### Selecting from crystals that contain yttrium by longitudinal speed of sound

Which of 12 crystals that contain yttrium has a longitudinal speed of sound of 6.296 km/s, to within 0.200 km/s? Each candidate is calculated in turn with PBE in the unnamed plane-wave code.

The mean atomic mass of each candidate is already known and is listed below.

| candidate | mean atomic mass (u) |
|---|---|
| Y5Si3Ge (P6_3/mcm) | 67 |
| Cs2LaYZn2Te6 (C2/m) | 116 |
| YSc4AlN6 (Cm) | 32 |
| La2YAl3O9 (P-3m1) | 39 |
| YHO2 (Pmn2_1) | 30 |
| Y4NiPt3Sb4 (P-43m) | 124 |
| Ca2YInTe5 (P2_1) | 102 |
| Y2Sc3GaN6 (R3) | 39 |
| YAlInN3 (Cm) | 45 |
| YScSi2O7 (C2) | 27 |
| Y2InTl5 (I4/mmm) | 164 |
| Y2O3 (P2_1/m) | 45 |

For crystals that contain yttrium, previous results suggest that the longitudinal speed of sound is mostly lower when the mean atomic mass is higher, and the candidates are chosen with this in mind.

Ca2YInTe5 is tried first and gives 3.059 km/s. This is too low, so a crystal with a lower mean atomic mass is tried next: YSc4AlN6, whose mean atomic mass is 32 u. It gives 8.762 km/s. A straight line through the last two results puts the target at a mean atomic mass of about 62 u. Of the candidates left, Y5Si3Ge comes nearest (67 u), and it gives 5.139 km/s. The result falls short of the target, so a crystal with a lower mean atomic mass is needed. YAlInN3, with 45 u, gives 6.331 km/s. This is the crystal being sought, so the search ends here.